Which biaxial strain in the (010) plane gives Ga3SeS2 (C2/m) a volume per atom of 22.88 Å³? We accept any result within 0.04 Å³. To find out, we run PBE+D3(BJ) calculations in the unnamed code. Only the following settings can be chosen for a run: -0.8, 0, +0.8 and +1.6 %.

We begin at 0 %. The first run gives 22.61 Å³.

The current value is too low. Here the physics helps, since stretching a crystal usually gives it more volume. The next setting is therefore +0.8 %. It gives 22.90 Å³.

That is what we wanted. The target of 22.88 Å³ is reached within the tolerance, and the search ends after two runs.

We can also estimate the exact setting. Interpolating between the runs, exactly 22.88 Å³ is reached at about +0.745 %.